Which of these 13 films that contain tin reaches a surface energy of 2.925 J/m², within 0.030 J/m²? We find out by running PBEsol in VASP on one candidate after another. Here is the mean nearest-neighbour distance for each candidate, taken from earlier calculations.

| candidate | crystal structure | film | mean nearest-neighbour distance (Å) |
|---|---|---|---|
| GeSnSb2Te3Se2(010) | Cm | 8.9 Å | 2.7717 |
| Ni3Sn4(001) | C2/m | 5.0 Å | 2.5257 |
| Cu2AgSn(100) | Pmn2_1 | 8.9 Å | 2.6508 |
| CuAuSn(100) | I4/mmm | 8.1 Å | 2.6258 |
| Ag2PdSn(100) | Pmn2_1 | 7.0 Å | 2.8054 |
| Cu2AuSn(001) | Cmcm | 8.8 Å | 2.6791 |
| Na2CdSnSe4(010) | C2/m | 6.0 Å | 2.6481 |
| NiPdSn2(100) | Pmn2_1 | 5.8 Å | 2.5567 |
| Ag3Sn(100) | Pmmn | 4.8 Å | 2.9146 |
| LaSn3(111) | Cu3Au type | 13.7 Å | 3.2679 |
| Si4SnC(100) | Imm2 | 7.1 Å | 2.1520 |
| Sn3Te2Se(11-20) | P-3m1 | 6.5 Å | 2.9717 |
| Mg2SiSnN4(100) | I-4 | 11.8 Å | 1.8688 |

We can use a trend from earlier results. For films that contain tin, the surface energy is mostly lower where the mean nearest-neighbour distance is larger.

We begin with GeSnSb2Te3Se2(010), which gives 0.268 J/m².

The value is too low. Going to a smaller mean nearest-neighbour distance, the next candidate is Mg2SiSnN4(100) at 1.8688 Å, giving 2.907 J/m².

So this is the crystal we wanted, and the search ends here.